Using the unnamed code with PBEsol, we change the biaxial strain in the (110) plane for NbRh3 (Cu3Au type) until its density lies within 0.050 g/cm³ of 12.193 g/cm³. No setting other than -3, -1.5, 0, +1.5 and +3 % can be run.

A first calculation at 0 % yields 11.727 g/cm³.

So far the result is too low, and stretching a crystal usually lowers its density. The search therefore moves to -3 % and obtains 12.199 g/cm³. That meets the target 12.193 g/cm³ within the tolerance. Search complete after two runs.